### Which biaxial strain in the (0001) plane brings the density of states near the Fermi level of Ti2VSe2S4 (P3m1) to a set value

The task is to find the biaxial strain in the (0001) plane at which the density of states near the Fermi level of Ti2VSe2S4 (P3m1) reaches 0.416 states/eV per atom, within 0.006 states/eV per atom. We answer it with LDA calculations in CP2K 2026.2. All structures had been relaxed with PBE+D3(BJ) before the properties were calculated with a different method. Calculations are available only at -3, -2, -1 and 0 %, so the answer has to be chosen from among these settings.

At 0 %, the first run gives a value of 0.379 states/eV per atom. We started at one end of the available settings, and the value there is too low. Only the settings on the opposite side can help, so the next run uses -2 % and yields 0.461 states/eV per atom. Taking the last two runs as points on a straight line puts the target at roughly -0.9 %. Running at -1 %, as near to that as the settings allow, gives 0.414 states/eV per atom. Since this lies within the tolerance of the target value, we stop here, having made three runs in total.